We are given 13 crystals that contain sulfur and wish to find one whose effective electron mass lies within 0.02 mₑ of 0.08 mₑ. The effective electron mass is computed for a single candidate at a time, with GLLB-SC in GPAW. Before these calculations were made, each structure was relaxed using r2SCAN.

For each candidate the minimum direct gap has been calculated before, and the values are listed in the table.

```
candidate   structure  minimum direct gap (eV)
SrS         rock salt                    5.425
RuS2             Pa-3                    2.162
Mg3Zn3TeS5       P3m1                    1.224
Sn2SeS3          Imm2                    1.610
HgS            P3_221                    2.802
Cd5HgS6            Cm                    1.835
BeCd5SeS5          Cm                    2.426
Zn8Se3S5         P3m1                    2.597
ZnHgS2            R3m                    1.235
CdHgS2            R3m                    0.907
Zn3CdSeS3        P3m1                    2.512
NaS          P6_3/mmc                    2.808
MgPbS2           P3m1                    2.980
```

Among crystals that contain sulfur, a larger minimum direct gap has mostly gone with a larger effective electron mass in earlier results, and this guides which candidate to try. Take ZnHgS2 first. Its calculated effective electron mass is 0.11 mₑ. To bring the value down, we move to CdHgS2, whose minimum direct gap of 0.907 eV is smaller. Its result is 0.08 mₑ. With this result we have found the crystal sought, and the search ends.